I look for the biaxial strain in the (001) plane that gives RuSi (CsCl type) a volume per atom of 12.589 Å³, within 0.030 Å³. Method: PBEsol, run in Quantum ESPRESSO. My choice is limited to -1.6, -0.8, 0, +0.8 and +1.6 %.

The first run, at -0.8 %, gives 12.171 Å³. So far the result is too low. I know that stretching a crystal usually gives it more volume. That points to 0 %, and there I got 12.310 Å³. Drawing a straight line through the last two results, I expect the target at about +1.61 %. At +1.6 %, the nearest setting, the result is 12.603 Å³. This is close enough to 12.589 Å³. The search ends after three runs.